Among 8 crystals of two elements, we are looking for a maximum zone-centre phonon frequency without LO shift of 610.4 cm⁻¹, within 20.0 cm⁻¹, calculating one candidate after another with PBE in VASP. The table gives the known mean atomic mass of each candidate.

```
candidate,mean atomic mass (u)
LiO (P6_3/mmc),11.5
MgB2 (P6/mmm),15.3
AlRh2 (I4/mmm),77.6
Mn3Pt (Cu3Au type),90.0
Ge4Sn (R3m),81.8
NiRu (CsCl type),79.9
PdSb (NiAs type),114.1
NdO (rock salt),80.1
```

Among crystals of two elements, a higher mean atomic mass has mostly gone with a lower maximum zone-centre phonon frequency without LO shift in earlier results, so that is our guide here.

The search opens with Mn3Pt. Its maximum zone-centre phonon frequency without LO shift is 228.9 cm⁻¹. That is too low, so we moved to a crystal with a lower mean atomic mass: MgB2, at 15.3 u. It gives 688.8 cm⁻¹. The value is too high, so we went for AlRh2, which has a higher mean atomic mass of 77.6 u. It gives 335.2 cm⁻¹. The search ends here without a match. Going by the results so far and the rule that guided the search, the crystal we want should have a mean atomic mass between 15.3 u and 77.6 u, but none of the untried candidates falls in that range. The closest result came from MgB2, at 688.8 cm⁻¹.